### Searching crystals that contain sulfur for a target minimum optical phonon frequency

Among 8 crystals that contain sulfur, one with a minimum optical phonon frequency within 0.4 cm⁻¹ of 23.9 cm⁻¹ is sought. Calculations with r2SCAN+rVV10 in the unnamed plane-wave code are run for one candidate at a time.

For each candidate, the volume per atom is already known from earlier calculations:

```
candidate        volume per atom (Å³)
WS2 (P6_3mc)                     18.0
VS2 (P6_3mc)                     17.8
PH5C4SO4 (P-1)                   11.7
ZrS2 (P6_3mc)                    23.1
PtS2 (P6_3mc)                    19.3
AsH5C4SO4 (P-1)                  11.8
SnS2 (P6_3mc)                    23.1
MoS2 (P6_3mc)                    17.8
```

For crystals that contain sulfur, earlier results suggest that the minimum optical phonon frequency is mostly lower where the volume per atom is larger. Candidates are chosen with this in mind. The first candidate is MoS2, and its minimum optical phonon frequency comes out as 35.9 cm⁻¹. The result exceeds the target. Moving to a larger volume per atom, the next candidate is ZrS2 (23.1 Å³), which gives 23.7 cm⁻¹. With this result, the search has found its crystal.